### Finding the pressure that gives In2TeSe (P4/mmm) a chosen lattice parameter c

At which pressure does the lattice parameter c of In2TeSe (P4/mmm) reach 7.4278 Å, within 0.0100 Å? This section answers the question with r2SCAN calculations in GPAW 26.7.0. The set of allowed settings is limited to 0, 1.5, 3 and 6 GPa.

The first run, at 0 GPa, gives 7.5849 Å. At this point the value is too high. It is known that pressure usually shortens the lattice parameters, so the search moves to 1.5 GPa. The result there is 7.4985 Å. A linear estimate from the last two runs puts the target near 2.7 GPa. The nearest setting we can use is 3 GPa. It gives 7.4218 Å. Since this is close enough to 7.4278 Å, the search is complete.